## Which biaxial strain in the (001) plane brings the density of PdSeS (Pca2_1) to a set value?

The task is to find the biaxial strain in the (001) plane at which PdSeS (Pca2_1) has a density of 5.51 g/cm³, within 0.01 g/cm³. Calculations with rVV10 in VASP provide the answer. Only the settings -1.5, -0.75, 0, +0.75 and +1.5 % are available for runs.

A first calculation at 0 % gives 5.63 g/cm³. So far the result is too high. We know that stretching a crystal usually lowers its density. This tells us which side to search, and the next run uses +1.5 %, which gives 5.51 g/cm³. That meets the target within the tolerance. The search ends here, after two runs.